For Pt4Te2Se3S3 (Pm), the strain along [010] under uniaxial stress is sought at which its uniaxial stress comes to −1.101 GPa, within 0.200 GPa, by means of PBEsol calculations performed with VASP 6.6.1. Calculations are available only at -1.6, -0.8, +0.8 and +1.6 %, so the answer can be given only in terms of these settings.

The first setting tried is +0.8 %, which gives 1.022 GPa.

The present value is too high. Given that more stretching needs more tensile stress, the appropriate step is towards −1.6 %, and the run at that setting returned −1.923 GPa.

The last two runs, joined by a straight line, suggest that the target lies at about −0.93 %. The next run therefore uses −0.8 %, the nearest setting available, and gives −0.991 GPa.

The result is thus within the tolerance, which concludes the search after three runs.

All of the calculations mentioned in this section are gathered in the following table, which preserves the order in which they were made.

```
strain (%)  uniaxial stress (GPa)
0.8                         1.022
−1.6                       −1.923
−0.8                       −0.991
```